The question was at which biaxial strain in the (001) plane GaP (zinc blende) would have a minimum direct gap of 2.718 eV, to within 0.020 eV. Calculations with G0W0@PBE in ABINIT were used to answer it. All crystals had first been relaxed with PBEsol, and these structures were then used for the calculations. Calculations could be done only for the settings -0.75, 0, +0.75 and +1.5 %, and no values between or beyond these were available.

The first setting tried was 0 %, and the result was 2.674 eV. The value was below the target. Since one run could not show the direction, a second run was made at +1.5 %, which gave 2.418 eV.

The last step had gone the wrong way, so the next run was made at −0.75 %, on the other side. It gave 2.719 eV. Since this lay within the tolerance, no further runs were needed, and three runs had been made in total. By interpolating between the runs, I estimated that exactly 2.718 eV would be reached at about −0.733 %.